This search covers 8 crystals that contain indium. The target bulk modulus is 30 GPa, within 2 GPa. Candidates are calculated one after the other with PBE+D4 in CP2K.

The candidates and their formation energy, as known from earlier calculations, are as follows.

| candidate | structure | formation energy (eV/atom) |
|---|---|---|
| In3SbAsP | Cm | -0.126 |
| GaInSe2 | P-6m2 | -0.505 |
| In2PN | Pmc2_1 | -0.031 |
| In4SbAsP2 | P-4m2 | -0.127 |
| AlIn2Sb2P | P3m1 | -0.116 |
| NaCaIn3P4 | P-43m | -0.317 |
| AlIn2Sb2N | P3m1 | 0.064 |
| InN | rock salt | 0.127 |

Earlier results for crystals that contain indium show a trend. Those with a higher formation energy mostly have a higher bulk modulus. This guides the choice of candidates.

1. Start with In2PN. The run gives 88 GPa.
2. This is too high. The next choice is NaCaIn3P4, whose formation energy is lower, at -0.317 eV/atom. It gives 51 GPa.
3. A straight line through the last two results puts the target at a formation energy of about -0.479 eV/atom. Of the candidates left, GaInSe2 comes nearest with -0.505 eV/atom, and it gives 26 GPa.

Search ended. Based on the results so far and the search rule, the wanted crystal should have a formation energy between -0.505 eV/atom and -0.317 eV/atom. No untried candidate lies in this range. The closest result was that of GaInSe2, with 26 GPa.